Problem: at which biaxial strain in its plane does the ionisation energy of Hf3Se5S (single layer) reach 5.74 eV, to within 0.01 eV? We answer this with PBE calculations in VASP. Keep in mind that calculations are available only at 0, +0.8, +1.6 and +2.4 %, so the answer has to be one of these settings.

At 0 %, the first calculation yields 5.67 eV. A value that is too low at an extreme setting leaves only one direction open. Accordingly, +1.6 % was examined next, and it gave 5.81 eV. A linear estimate from the last two points puts the target near +0.80 %. We take the closest setting, +0.8 %, and obtain 5.74 eV. That is close enough to the target of 5.74 eV, and the search ends after three runs.

All runs discussed so far are collected below in the order in which they were made.

```
strain (%),ionisation energy (eV)
0,5.67
1.6,5.81
0.8,5.74
```